# Exercise: the pressure that gives TiAlW (P-6m2) a chosen lattice parameter c

Problem: for TiAlW (P-6m2), which pressure brings the lattice parameter c to 2.6523 Å within 0.0020 Å? Each trial is a PBEsol calculation in the unnamed code. The available settings are limited to 0, 2.5, 5 and 7.5 GPa.

Run 1, at 7.5 GPa, gives 2.6288 Å. Because pressure usually shortens the lattice parameters, a result that is too low calls for 5 GPa next. It gives 2.6398 Å. A straight line through the last two runs reaches the target at about 2.2 GPa. The nearest available setting is 2.5 GPa, which gives 2.6511 Å. This matches 2.6523 Å within the tolerance, which ends the search.